At which biaxial strain in the (010) plane does the strain normal to the plane of AlGaIn6S8 (Amm2) reach −1.27 %, within 0.30 %? This is determined here through MACE-MPA-0 calculations in MACE. Only the settings -2.4, -1.2, +1.2 and +2.4 % are accessible to the calculations.

At −2.4 %, the initial calculation yields 2.95 %.

At this stage the result is too high. It is known that a crystal that is stretched in a plane usually gets thinner across it. The search therefore moves to −1.2 %, where the value is 1.40 %.

From the last two runs, a linear estimate puts the target at approximately +0.9 %. The nearest setting that can be used is +1.2 %, which gives −1.23 %.

With this result inside the tolerance, the search stops.